# Searching crystals that contain oxygen for a given mean nearest-neighbour distance

Out of 14 crystals that contain oxygen, we want the one with a mean nearest-neighbour distance of 2.008 Å, give or take 0.040 Å. Each candidate gets its own revPBE+D3(BJ) run in CP2K 2026.2. First, the mean atomic mass. We already have it for all of them:

| candidate | structure | mean atomic mass (u) |
|---|---|---|
| Ba2CaPbO | P4/mmm | 108 |
| Zn3CdO4 | Pm | 47 |
| MgZn4O5 | R3m | 37 |
| Li3InO2 | Cmme | 28 |
| CaO | rock salt | 28 |
| SiO2 | I4_1/amd | 20 |
| KCdCO3F | P-6m2 | 33 |
| Al2O3 | C2/m | 20 |
| SnO2 | I4_1/amd | 50 |
| Zn3N2O8 | P2_1/c | 27 |
| Ba3Ca3GaBiO2 | P-4m2 | 84 |
| Ca12Bi2Sb3PO3 | Fmm2 | 64 |
| SiGeO4 | P6_3mc | 27 |
| Mg5Zn2O7 | I4/mmm | 26 |

Earlier results on crystals that contain oxygen tell us something. Mean atomic masses and mean nearest-neighbour distances mostly rise together there. A higher mean atomic mass points to a larger mean nearest-neighbour distance. That guides the search.

First candidate: Al2O3. Result: 1.785 Å. The value is too low, so we move to a higher mean atomic mass. We take MgZn4O5 (37 u) and get 1.989 Å. That is within the tolerance of the target. So we have found it, after two runs.